Using PBEsol in VASP, we searched among 14 crystals that contain oxygen for one whose mean nearest-neighbour distance is 2.20 Å, allowing a deviation of 0.02 Å, and calculated the candidates one by one.

We started from the known mean atomic mass of all candidates, given in the table below.

| candidate | mean atomic mass (u) |
|---|---|
| HfV2WO8 (Pmmm) | 49.4 |
| PdGeO2 (P4/mmm) | 52.8 |
| BaSrMn2O6 (P-6m2) | 43.1 |
| Y3AlO6 (Cm) | 39.0 |
| ScInSi2O7 (C2/c) | 29.8 |
| Cs2CdTe2O6 (R-3m) | 66.3 |
| BaSc2HfO6 (P4/mmm) | 50.2 |
| Pb3O4 (P4_2/mbc) | 97.9 |
| WSiO4 (Pmmm) | 46.0 |
| SrTiIn2O6 (R32) | 46.1 |
| CaMgAl4O8 (F-43m) | 21.5 |
| MgSn3O4 (P-1) | 55.6 |
| GdFePO (P4/nmm) | 65.0 |
| K3Ca2SbO6 (Fddd) | 34.6 |

Since earlier work on crystals that contain oxygen found that a higher mean atomic mass usually accompanies a larger mean nearest-neighbour distance, the candidates were chosen with this in mind. We began with SrTiIn2O6 and obtained a mean nearest-neighbour distance of 2.00 Å. That was lower than wanted, so the search continued with Cs2CdTe2O6, which has a higher mean atomic mass at 66.3 u. Its result was 2.14 Å. As that fell short of the target, Pb3O4 followed, a crystal with a higher mean atomic mass (97.9 u), and it gave 2.19 Å. This is the crystal that was sought, so the search ended here after three runs.